# Matching a wanted mean nearest-neighbour distance within crystals that contain lead

The target is a mean nearest-neighbour distance of 2.1410 Å, within 0.0400 Å, and the candidates are 11 crystals that contain lead. Calculations with r2SCAN in VASP 6.6.1 are run for one candidate after another. The mean atomic mass of each candidate is already known and is listed below.

<table>
<tr><th>candidate</th><th>structure</th><th>mean atomic mass (u)</th></tr>
<tr><td>Si3Ge4Sn8Pb</td><td>P3m1</td><td>95.73</td></tr>
<tr><td>ScPb2PO6</td><td>P4/mmm</td><td>58.63</td></tr>
<tr><td>HgPbTeSe</td><td>P3m1</td><td>153.59</td></tr>
<tr><td>Cd4PbSe2S3</td><td>I4mm</td><td>91.10</td></tr>
<tr><td>ZnHg2PbSe4</td><td>R3m</td><td>123.71</td></tr>
<tr><td>Pb8Se5S3</td><td>P2/m</td><td>134.29</td></tr>
<tr><td>SnPb2SeS2</td><td>Imm2</td><td>112.70</td></tr>
<tr><td>Pb4Te2SeS</td><td>C2/m</td><td>149.38</td></tr>
<tr><td>Mg3Pb3Se4S2</td><td>P4mm</td><td>89.54</td></tr>
<tr><td>Si2Ge3Pb</td><td>Pmn2_1</td><td>80.21</td></tr>
<tr><td>PtPbTeSe</td><td>P4/mmm</td><td>152.21</td></tr>
</table>

Previous results for crystals that contain lead point to a common trend, in which candidates with a higher mean atomic mass mostly have a larger mean nearest-neighbour distance. This trend is used to pick the next candidate.

The first candidate is PtPbTeSe, with a calculated mean nearest-neighbour distance of 2.8848 Å.

To bring the value down, the next candidate should have a lower mean atomic mass. The choice is Si2Ge3Pb, at 80.21 u, which gives 2.4319 Å.

The last result exceeds the target, so ScPb2PO6 is calculated next, with a lower mean atomic mass of 58.63 u. It gives 2.0168 Å.

The search over three runs did not find the crystal it was looking for. Based on the guiding rule and the values obtained, its mean atomic mass should lie between 58.63 u and 80.21 u. No untried candidate falls in this window. The value closest to the aim was 2.0168 Å, for ScPb2PO6.